### Searching crystals that contain oxygen for one with a wanted effective hole mass

The question was which of 11 crystals that contain oxygen comes to an effective hole mass of 1.019 mₑ, within 0.060 mₑ. I calculated the effective hole mass one candidate at a time with r2SCAN+D3(BJ) in the unnamed plane-wave code. I should add that the structures used here had already been relaxed with r2SCAN.

For each candidate, the band gap is known from earlier calculations. Here they are:

```
candidate         band gap (eV)
Ca2LaTaO6 (C2/m)            3.9
LiNbO3 (R3c)                4.0
Mg2GeSnO6 (R3)              4.0
TiGeN2O (Cc)                3.0
Al2GaInO6 (Cm)              3.2
La4C4S3O (Cm)               2.3
KScHf2O6 (Amm2)             4.0
BaSr3O8 (Immm)              3.3
Th4Se3SO4 (I4mm)            1.3
KScTi2O6 (Amm2)             2.9
Al3InO6 (R-3)               4.6
```

The choice was guided by earlier results for crystals that contain oxygen, where those with a larger band gap mostly also have a larger effective hole mass.

1. For BaSr3O8, the first one I calculated, the result was 2.571 mₑ.
2. Since the result was above the target, I moved to Th4Se3SO4, with a smaller band gap of 1.3 eV, and got 0.387 mₑ.
3. From a straight line through the last two results I estimated a band gap of about 1.9 eV, and La4C4S3O, at 2.3 eV, was the closest one still untried. Its result was 2.510 mₑ.

After three runs, the search has come up empty. Going by the results so far and the rule we used to pick candidates, the crystal we want should have a band gap between 1.3 eV and 2.3 eV, but none of the untried candidates falls in that range. The closest we got was Th4Se3SO4's, at 0.387 mₑ.